On the share of P replaced by As required for a chosen lattice parameter c in GaIn2P3 (Imm2)

At which share of P replaced by As does the lattice parameter c of GaIn2P3 (Imm2) come to 4.2723 Å, within 0.0080 Å? This question is addressed by MACE-MPA-0 calculations performed with MACE. The settings considered here are limited to 0, 16.7, 50, 83.3 and 100 %.

At 50 %, the first run returns 4.1809 Å. With the result too low and only one point available, the trend cannot be inferred, so we also calculate at 0 %, obtaining 4.1122 Å.

Since the last step led away from the target, the search moves to the other side, at 83.3 %, where the value is 4.2443 Å. The last step went the right way but stopped short of the target, so 100 % is tried next, returning 4.2732 Å. This value meets the target within the tolerance, and no further calculations are required.